The task: find the biaxial strain in the (001) plane at which the basal-plane Drude plasma energy of LaH2 (fluorite) comes to 3.990 eV, within 0.007 eV. The runs use PBEsol in VASP 6.6.1. Only a limited set of settings is available. It consists of -1, -0.5, +0.5 and +1 %.

The first run, at -1 %, gives 4.027 eV. At the end of the range, the first run gave a value that is too high. That leaves settings on one side only. Next is -0.5 %, which gives 3.991 eV. The result matches 3.990 eV within the tolerance. We stop here.